Volume per atom of Mo2TeS3 (Imm2) as a function of biaxial strain in the (010) plane

The aim is to establish the biaxial strain in the (010) plane for which the volume per atom of Mo2TeS3 (Imm2) lies within 0.030 Å³ of 19.276 Å³. To this end, runs at several settings were made with PBE+D3(BJ) in VASP 6.6.1. The available settings are restricted to 0, +0.75, +1.5 and +2.25 %, and no intermediate values can be computed.

The initial run is made at 0 %. It gives 19.057 Å³. The value obtained so far is too low. Since stretching a crystal usually gives it more volume, the next run is made at +1.5 %, which gives 19.505 Å³. According to a straight line through the last two points, the target lies at about +0.73 %. Of the available settings, +0.75 % is nearest. It yields 19.280 Å³. It agrees with the target of 19.276 Å³ within the tolerance, which concludes the search.